The question here is at which strain along [1-100] under uniaxial stress the density of MoS2 (P6_3/mmc) reaches 5.03 g/cm³, within 0.01 g/cm³. We answer it with calculations using PBE+D3(BJ) in GPAW. Calculations are available only at the following settings: 0, +1, +2 and +3 %.

Starting at 0 %, we obtain 5.13 g/cm³. Given that the value is too high and that stretching a crystal usually lowers its density, the appropriate next setting is +1 %. It yields 5.10 g/cm³. The last two runs, joined by a straight line, point to about +3.3 %. The nearest available setting is +3 %. It gives 5.03 g/cm³. That is close enough to the target of 5.03 g/cm³, and the search ends after three runs.

The following table gathers the runs discussed above and keeps the order in which they were made.

| strain (%) | density (g/cm³) |
|---|---|
| 0 | 5.13 |
| 1 | 5.10 |
| 3 | 5.03 |